### Which of the sheets that contain gallium has the wanted minimum direct gap

I was looking for one among 11 sheets that contain gallium with a minimum direct gap of 0.880 eV, to within 0.090 eV. Each candidate was calculated in turn in the unnamed code using r2SCAN.

Earlier calculations had given the mean nearest-neighbour distance for every candidate, listed below.

| candidate | mean nearest-neighbour distance (Å) |
|---|---|
| Ga2TeSe | 2.504 |
| Nb2GaInSe4S4 | 2.435 |
| Ga3In3Te3Se2S | 2.592 |
| GaGe2SbS5 | 2.595 |
| GaInTe3 | 2.713 |
| Ga2Sb4Te9 | 2.857 |
| GaTeCl | 2.327 |
| GaCl3 | 2.373 |
| GaN | 1.837 |
| Ga6TeSe3S2 | 2.431 |
| Ga6Se5S | 2.425 |

For sheets that contain gallium, a larger mean nearest-neighbour distance had mostly gone with a smaller minimum direct gap in earlier results. I chose candidates with that in mind.

1. The first candidate was GaTeCl, and its minimum direct gap came out as 2.891 eV.
2. Too high, so I moved to a larger mean nearest-neighbour distance and tried GaInTe3, whose mean nearest-neighbour distance is 2.713 Å. The result was 0.585 eV.
3. A linear estimate from the previous two results put the target at a mean nearest-neighbour distance near 2.664 Å. Next was GaGe2SbS5, whose mean nearest-neighbour distance of 2.595 Å was the closest left, and it came out at 0.876 eV.

That matched the target of 0.880 eV within the tolerance, which made this crystal the answer.